### Setting the maximum zone-centre phonon frequency without LO shift of Cl (Cmce) by adjustment of pressure

Calculations with HSE06+D3 in VASP are used to find the pressure that brings the maximum zone-centre phonon frequency without LO shift of Cl (Cmce) to 553.9 cm⁻¹ within 0.6 cm⁻¹. Only the following settings can be evaluated: 0, 1.5, 3 and 6 GPa.

An initial run is made at 6 GPa and gives 548.6 cm⁻¹.

The first run used the setting at one end of the available range, and its result was too low. Only settings on one side therefore remain, and the next run uses 1.5 GPa. It gives 553.8 cm⁻¹.

This is within the tolerance of the target, and the search ends.